The volume per atom of ZnSe (wurtzite) as a function of the biaxial strain in the (0001) plane

For ZnSe (wurtzite), the goal is a volume per atom of 22.33 Å³ within 0.04 Å³, and rSCAN calculations in GPAW 26.7.0 are used to find the biaxial strain in the (0001) plane that achieves it. Runs were possible at -0.75, 0, +0.75 and +1.5 % and at no other settings, which limits the question to these points.

Starting at 0 %, the calculation returns 22.58 Å³. The value so far was too high. Because stretching a crystal usually gives it more volume, the next run used -0.75 %, which gave 22.34 Å³. The result falls within the tolerance, which ends the search after two runs.